I want the biaxial strain in the (001) plane at which the mean nearest-neighbour distance of BaSrZr2O6 (P4/mmm) reaches 2.2377 Å, within 0.0010 Å. I calculate it with PBEsol in VASP. Only -1.5, -0.75, 0, +0.75 and +1.5 % can be computed, so I stay with those.

The first run, at 0 %, gives 2.2439 Å.

I need to correct a value that is too high. Given that stretching a crystal usually moves its atoms apart, the setting to try is -0.75 %. It yields 2.2376 Å.

This is close enough to 2.2377 Å. The search ends after two runs.

Interpolating between runs, I expect exactly 2.2377 Å at about -0.738 %.